The task: among 11 films with (10-10) faces, find one with a surface energy of 0.41 J/m², within 0.10 J/m². Each candidate is calculated in turn with PBEsol in the unnamed plane-wave code.

Each candidate has a known mean nearest-neighbour distance. These values come from earlier calculations and are listed below.

\begin{tabular}{lrrr}
\hline
candidate & crystal structure & film & mean nearest-neighbour distance (Å) \\
\hline
Sc2InN3(10-10) & P-3m1 & 8.4 Å & 2.0794 \\
BaCl2(10-10) & P-62m & 13.8 Å & 3.0354 \\
TaNbC2(10-10) & P-3m1 & 10.8 Å & 2.1920 \\
Zn2Ag(10-10) & P6\_3/mmc & 4.4 Å & 2.5886 \\
ZrRuAs(10-10) & P-62m & 22.7 Å & 2.5772 \\
MgGeN2(10-10) & R-3m & 5.1 Å & 1.8452 \\
HfRe2(10-10) & P6\_3/mmc & 4.5 Å & 2.6261 \\
HfTi2N3(10-10) & P-3m1 & 7.9 Å & 2.0175 \\
Bi2Se(10-10) & P-3m1 & 7.2 Å & 2.8543 \\
CdSe(10-10) & wurtzite & 14.9 Å & 2.5959 \\
CuAuSn2(10-10) & P-3m1 & 7.3 Å & 2.6284 \\
\hline
\end{tabular}

Among films with (10-10) faces, a larger mean nearest-neighbour distance mostly goes with a lower surface energy. Earlier results show this. We use it to pick the next candidate. The first candidate is MgGeN2(10-10). Its surface energy comes out at 1.82 J/m². Too high. We move to a larger mean nearest-neighbour distance and pick TaNbC2(10-10) (2.1920 Å). The result is 2.25 J/m². For TaNbC2(10-10), the value went the wrong way. So mean nearest-neighbour distance alone does not decide the result. We continue. Bi2Se(10-10) follows, as its mean nearest-neighbour distance of 2.8543 Å is larger and the last result was too high. The result is 0.43 J/m². The result matches 0.41 J/m² within the tolerance. The search among the crystals stops here.